Which of 10 antimony-doped crystals has a maximum gap near the Fermi level of 1.752 eV, within 0.090 eV? To find out, the maximum gap near the Fermi level is calculated with HISS in the unnamed plane-wave code, one candidate at a time. Each candidate's distance to the site's neighbours has been calculated before, and those values are collected below.

```
candidate    crystal structure                      defect  mean distance to neighbours (Å)
GaN                   wurtzite  Sb-doped, cell of 36 atoms                             2.24
Ca3Zn2Cu2P4              P-3m1  Sb-doped, cell of 33 atoms                             2.52
SrAgBiSe3               P2_1/m  Sb-doped, cell of 24 atoms                             2.93
Y2Si2O7                 P2_1/m  Sb-doped, cell of 44 atoms                             1.93
Cu3PSe4                  I-42m  Sb-doped, cell of 40 atoms                             2.50
CuInS2                   I-42d  Sb-doped, cell of 32 atoms                             2.62
La2MgGeO6                  R-3  Sb-doped, cell of 70 atoms                             2.06
Bi2SeO2                 I4/mmm  Sb-doped, cell of 45 atoms                             2.08
AlN                   wurtzite  Sb-doped, cell of 72 atoms                             2.21
InGaZnO4                   R3m  Sb-doped, cell of 28 atoms                             2.27
```

Among antimony-doped crystals, the distance to the site's neighbours and the maximum gap near the Fermi level tend to move in opposite directions in earlier results, so a larger distance to the site's neighbours points to a smaller maximum gap near the Fermi level. This helps decide where to look. The search starts with Sb-doped La2MgGeO6, which gives 4.929 eV. Since the value is above the target, the search moves to a crystal with a larger distance to the site's neighbours, namely Sb-doped SrAgBiSe3 (2.93 Å), which gives 1.721 eV. Sb-doped SrAgBiSe3 delivers 1.721 eV, within range of 1.752 eV, which brings the search to an end.